**Finding the strain along [010] under uniaxial stress that gives ZrHfTi2O8 (Cm) the wanted mean nearest-neighbour distance**

This memo describes a search for the strain along [010] under uniaxial stress at which ZrHfTi2O8 (Cm) has a mean nearest-neighbour distance of 1.901 Å, within 0.001 Å. Each run is a calculation with PBEsol in the unnamed code. Runs are possible at -3, -2, -1 and 0 % and at no other setting.

The first run, at 0 %, gives 1.905 Å. So far the result is too high. It is known that stretching a crystal usually moves its atoms apart, and this points to -2 % as the next setting. That run gives 1.896 Å. A straight line through the last two runs reaches the target at about -0.9 %. The nearest available setting is -1 %, which gives 1.901 Å. This meets the tolerance, and no further runs are needed.